The task is to find the strain along [111] under uniaxial stress at which PtSn2 (fluorite) has a c-axis Drude plasma energy of 5.782 eV, within 0.010 eV. Calculations with PBEsol, run in the unnamed code, provide the answer. The available runs cover -3, -1.5, +1.5 and +3 % and nothing in between.

At -3 %, the first calculation yields 5.744 eV. With the first run at an extreme setting already falling short, the search can move in one direction only. It continues with +1.5 % and obtains 5.936 eV. Treating the change between the last two runs as linear, we expect the target near -2.1 %. The run at -1.5 %, the nearest available, gives 5.788 eV. The value meets the target of 5.782 eV within the tolerance. The search is complete after three runs.

The table below lists every run described above, in the order in which it was made.

| strain (%) | c-axis Drude plasma energy (eV) |
|---|---|
| -3 | 5.744 |
| 1.5 | 5.936 |
| -1.5 | 5.788 |